The aim is to find, among 11 crystals that contain tellurium, one whose band gap is 1.68 eV to within 0.07 eV. Each candidate is calculated in turn with PBEsol, using Elk. The geometries come from an earlier relaxation with r2SCAN.

The following table gives the known mean atomic mass of each candidate.

| candidate | structure | mean atomic mass (u) |
|---|---|---|
| ZrTe | NiAs type | 109.4 |
| CuRh2Te4 | spinel | 111.4 |
| Mg3SiTe | Pm-3m | 45.7 |
| BeCu3Te4 | P-43m | 88.8 |
| ZnBeTeSe | Pmm2 | 70.2 |
| ZnCdTe2 | I-42d | 108.2 |
| Ca2TeSe | P-6m2 | 71.7 |
| Cu2HgGeTe2S2 | Fmm2 | 90.0 |
| Zn2TeSe | P3m1 | 84.3 |
| Mg2TeSe | P3m1 | 63.8 |
| Sn4TeSeS2 | C2/m | 93.2 |

Earlier results for crystals that contain tellurium show that those with a higher mean atomic mass mostly have a smaller band gap, which helps choose where to look next. We start with ZnBeTeSe, which gives a band gap of 1.39 eV. Below the target. Mg2TeSe has a lower mean atomic mass, 63.8 u, and gives 1.69 eV. This is the crystal we were looking for, so the search stops here.